For AlPO4 (P3_221), the shear strain between [0001] and [11-20] was sought at which the minimum direct gap equalled 5.639 eV to within 0.005 eV. The runs used PBE in Quantum ESPRESSO 7.5. Calculations could be carried out only at 0, +2.25, +4.5 and +6.75 %.

The search began at 0 %, which gave 5.742 eV. A value that was too high came from the first run, which had used the setting at the end of the range. The search therefore continued with +4.5 % on the only side left, and this run gave 5.688 eV. A linear estimate from the last two runs put the target at about +8.6 %, so the next run was made at the nearest available setting, +6.75 %. It gave 5.638 eV. This value was accepted as within the tolerance, which ended the search.

The table below lists every run described above, in the order in which it was carried out.

| strain (%) | minimum direct gap (eV) |
|---|---|
| 0 | 5.742 |
| 4.5 | 5.688 |
| 6.75 | 5.638 |